# Finding the strain along [001] under uniaxial stress that gives In2Ge2O7 (C2/m) a chosen transverse strain

Which strain along [001] under uniaxial stress gives In2Ge2O7 (C2/m) a transverse strain of 0.40 %, within 0.08 %? Runs with PBEsol in the unnamed code settle it. The available settings are -2.4, -1.2, +1.2 and +2.4 %, and no others can be run.

Starting at -2.4 % gives 0.86 %. So far the result is too high. Because a crystal that is stretched in one direction usually shrinks across it, the search moves to +1.2 %, which gives -0.41 %.

A linear estimate from the last two runs puts the target near -1.1 %. The closest setting, -1.2 %, gives 0.42 %. This is within the tolerance of the target, so the search ends.

Below are the runs in sequence, as described above.

```
strain (%),transverse strain (%)
-2.4,0.86
1.2,-0.41
-1.2,0.42
```